Which biaxial strain in the (001) plane gives the wanted minimum direct gap for LiF (rock salt)

The minimum direct gap of LiF (rock salt) should come to 9.08 eV, within 0.02 eV. The question is which biaxial strain in the (001) plane achieves this. Runs with PBEsol in CP2K are used to find out. The search is limited to -1.6, -0.8, 0, +0.8 and +1.6 %. Runs cannot be made at any other setting.

The opening run uses 0 %. It yields 8.95 eV. The value is below the target. One run does not show which way to go. So a second run is made at -0.8 %, giving 9.02 eV. The last two runs define a straight line. It meets the target near -1.49 %. The run is made at -1.6 %, the nearest setting, and gives 9.09 eV. This is within the tolerance. The search ends.